Search over biaxial strain in the (001) plane for a target minimum direct gap in ScIn3N4 (Pm-3m)

We run Quantum ESPRESSO with PBE+D2 at several values of the biaxial strain in the (001) plane until the minimum direct gap of ScIn3N4 (Pm-3m) lies within 0.020 eV of 0.980 eV. The structures come from a prior relaxation with PBEsol. The setup permits runs at -4.5, -3, -1.5 and 0 %. No intermediate or further settings enter the calculation.

The first run, at 0 %, gives 0.823 eV.

The first run uses the outermost setting and returns a value that is too low, so every remaining candidate lies on one side of it. The next run uses -3 % and gives 1.127 eV.

From a linear estimate through the last two points, the target lies at about -1.5 %. At the nearest setting, -1.5 %, we find 0.969 eV.

This lies within the tolerance, and the search ends after three runs.

The table below lists all runs described above, in the order in which we make them.

```
strain (%)  minimum direct gap (eV)
0                             0.823
-3                            1.127
-1.5                          0.969
```